Target: a mean nearest-neighbour distance of 2.014 Å for PbTiO3 (P4mm), within 0.001 Å. The pressure is varied. Runs use PBEsol in Quantum ESPRESSO. Runs are available only at 0, 5, 10 and 15 GPa.

Run 1 at 0 GPa gives 1.991 Å.

Since the first value was too low and came from an end setting, the search can only move one way. It moves to 10 GPa, which gives 2.014 Å. That is close enough to 2.014 Å. Search done after two runs.